### A computational search of films with (110) faces that contain selenium for a specified electron affinity

Among 8 films with (110) faces that contain selenium, the aim is an electron affinity of 3.64 eV (tolerance 0.05 eV). Candidates are calculated one by one using HSE06 in VASP 6.6.1. Before the calculations, each crystal structure was relaxed with r2SCAN.

Below, each candidate is given with its band gap from prior calculations.

```json
[
  {"candidate": "PbSe(110)", "crystal structure": "rock salt", "film": "13.2 Å", "band gap (eV)": 1.5},
  {"candidate": "ZnCu2GeSe2S2(110)", "crystal structure": "Pmn2_1", "film": "10.0 Å", "band gap (eV)": 2.1},
  {"candidate": "SnSe(110)", "crystal structure": "rock salt", "film": "12.6 Å", "band gap (eV)": 1.0},
  {"candidate": "InCuSe2(110)", "crystal structure": "I-42d", "film": "4.1 Å", "band gap (eV)": 2.3},
  {"candidate": "InAgSe2(110)", "crystal structure": "I-42d", "film": "8.6 Å", "band gap (eV)": 2.0},
  {"candidate": "GaCuSe2(110)", "crystal structure": "I-42d", "film": "7.9 Å", "band gap (eV)": 2.2},
  {"candidate": "HgSe(110)", "crystal structure": "zinc blende", "film": "10.9 Å", "band gap (eV)": 1.0},
  {"candidate": "TlCuSe2(110)", "crystal structure": "I-42d", "film": "8.3 Å", "band gap (eV)": 0.7}
]
```

Prior data on films with (110) faces that contain selenium link a larger band gap with a smaller electron affinity in most cases. This relation directs the search.

We start with InAgSe2(110), which gives 4.27 eV. Since the value lies above the target, we choose GaCuSe2(110), a crystal with a larger band gap (2.2 eV). It returns 3.66 eV. This is the crystal sought, and the search ends after two runs.